This search goes through 13 crystals that contain antimony one at a time, calculating the minimum direct gap with HSE06 in the unnamed plane-wave code, until one reaches 0.42 eV within 0.08 eV. These runs used structures relaxed previously with r2SCAN. Known values of mean atomic mass for all candidates:

| candidate | mean atomic mass (u) |
|---|---|
| Al3GaInSb5 (R3m) | 87 |
| Mg2Ge2Sb3P (C2) | 74 |
| GaIn4Sb3As2 (Cm) | 104 |
| Ga7Sb4As3 (Cm) | 86 |
| Al3SbAsP (P3m1) | 51 |
| ZnAlSbTe (R3m) | 85 |
| GaSb (zinc blende) | 96 |
| BeSnSb2 (I-42d) | 93 |
| LaMnSbO (P4/nmm) | 83 |
| In3SbAsP (Imm2) | 95 |
| Ga7Sb2As2P3 (R3m) | 70 |
| B5SbAsP3 (R3m) | 34 |
| TaSbO5 (Cmmm) | 55 |

Earlier results for crystals that contain antimony show that those with a higher mean atomic mass mostly have a smaller minimum direct gap, which guides the choice here.

First up is Al3GaInSb5, which gives 0.81 eV. Since that is too high, In3SbAsP is run next for its higher mean atomic mass (95 u). It gives 0.40 eV. That is the one. Two runs in all.